The goal is a density of 6.677 g/cm³ for ZrHfSiGeO8 (I-4), with a tolerance of 0.004 g/cm³. We vary the strain along [001] under uniaxial stress and calculate each case with PBE in GPAW 26.7.0. The available settings are limited to -2.4, -1.6, -0.8 and 0 %. Other settings cannot be computed.

At -1.6 %, the starting point, the value comes out as 6.705 g/cm³.

Here the result is too high. Since stretching a crystal usually lowers its density, we can tell where to look rather than guess. The next run uses -0.8 %, and it yields 6.677 g/cm³.

The result lies within the tolerance, so no further runs are needed.